Searching over pressure for a target maximum zone-centre phonon frequency without LO shift in GaCuSe2 (I-42d)

I looked for the pressure at which GaCuSe2 (I-42d) has a maximum zone-centre phonon frequency without LO shift of 284.35 cm⁻¹, allowing 2.00 cm⁻¹ either way, and used PBEsol in GPAW 26.7.0 for every run. The available settings are 0, 2, 4 and 6 GPa. No runs are possible between or beyond these values.

The search began at 4 GPa, with a result of 275.62 cm⁻¹. The value is too low, and one run alone does not show the direction. A second run at 0 GPa gave 253.97 cm⁻¹.

Following a straight line through the last two runs leads to about 5.6 GPa. The nearest available setting, 6 GPa, gave 285.41 cm⁻¹. Since this lies within the tolerance, no further runs were needed. The search took three runs in total.